Suppose we need a crystal with an elastic constant C11 of 126.35 GPa, within 5.00 GPa, and we have 16 crystals of three elements to choose from. The elastic constant C11 is calculated with rVV10 in the unnamed code, one candidate at a time.

Earlier calculations have already provided the volume per atom for every candidate, as shown in the table below.

```
candidate,volume per atom (Å³)
Zr4Te7Se (P3m1),31.086
Ag2WSe4 (I-42m),27.406
TaWTe4 (P-6m2),27.439
Mo2Te3Se (P3m1),25.181
Co3IrSi4 (R3),11.783
Sn3I5Br (P3m1),40.379
Au5HCl4 (I4/mmm),24.345
MnGa2S4 (P-3m1),21.258
MnGeTe3 (R-3),28.476
Ge4SeS3 (R3m),22.698
Sc4GeTe7 (P-3m1),30.309
GaGeTe3 (P-31m),31.024
WMoTe4 (P-6m2),26.603
WMo3Se8 (P-6m2),21.355
ScSiS3 (P-31m),21.663
Sc2GeTe4 (R-3m),30.108
```

For crystals of three elements, earlier results suggest that a larger volume per atom usually goes together with a lower elastic constant C11. This gives us a useful hint about which candidate to try next.

To get started, we calculate GaGeTe3 and obtain 65.24 GPa. The result is too low. Following our rule, we turn to Mo2Te3Se, which has a smaller volume per atom of 25.181 Å³, and obtain 123.72 GPa. So this is the crystal we were looking for, with a result close enough to 126.35 GPa. The search took two runs.